**B2PN (Amm2): finding the pressure that gives a chosen volume per atom**

Goal: find the pressure at which B2PN (Amm2) has a volume per atom of 12.1 Å³ (±0.1 Å³). All runs used r2SCAN+D3(BJ) in VASP 6.6.1. Runs are only available at 0, 1, 2 and 3 GPa.

Starting at 0 GPa: 12.5 Å³. Pressure lowers the volume per atom. With the current value too high, that points to 2 GPa, and the run there gives 11.8 Å³. A linear estimate from the last two runs points to about 1.1 GPa, so I ran the nearest setting, 1 GPa: 12.1 Å³. Close enough to 12.1 Å³, so that ends the search after three runs.